### SrPt2As2 (P4/nmm): steering its strain normal to the plane with the biaxial strain in the (001) plane

Which biaxial strain in the (001) plane brings the strain normal to the plane of SrPt2As2 (P4/nmm) to 2.15 %, give or take 0.40 %? Runs with PBEsol in VASP 6.6.1 settle it. The available runs cover -3, -1.5, +1.5 and +3 % and nothing in between.

The first run, at +3 %, gives −3.65 %. It is known that a crystal that is stretched in a plane usually gets thinner across it. With the current value too low, the search moves to +1.5 % and obtains −1.78 %. A linear estimate based on the last two runs lands at about −1.7 %, so the next run uses −1.5 %, the nearest available setting. It gives 1.87 %. The value meets the target of 2.15 % within the tolerance. The search is complete after three runs.